### Finding the pressure that gives SiO2 (P3_121) a chosen change in volume per atom

The task is to find the pressure that brings the change in volume per atom of SiO2 (P3_121) to -16.7 %, within 0.5 %. Each run is a non-SCC DFTB calculation in DFTB+ 25.1. Runs are available only at 3, 6, 9 and 12 GPa.

We begin at 12 GPa. The result is -19.2 %.

The search starts at the edge of the range of settings. That first value is already too low. So every remaining candidate lies on one side. Next comes 9 GPa. The result is -16.5 %.

This falls within the tolerance. No further runs are needed.

Exactly -16.7 % would correspond to about 9.22 GPa, interpolated between the runs.